**Tuning the volume per atom of W2SiC (R-3m) by pressure**

This search aimed to find the pressure that brings the volume per atom of W2SiC (R-3m) to 12.504 Å³, within 0.010 Å³. All runs used r2SCAN in VASP 6.6.1. Only the settings 0, 1.5, 3 and 4.5 GPa were available for the runs.

Starting at 4.5 GPa, we obtained 12.438 Å³.

Because pressure lowers the volume per atom and the last result was too low, the next setting followed directly: 3 GPa. Its run gave 12.504 Å³.

This was within the tolerance, so the search ended after two runs.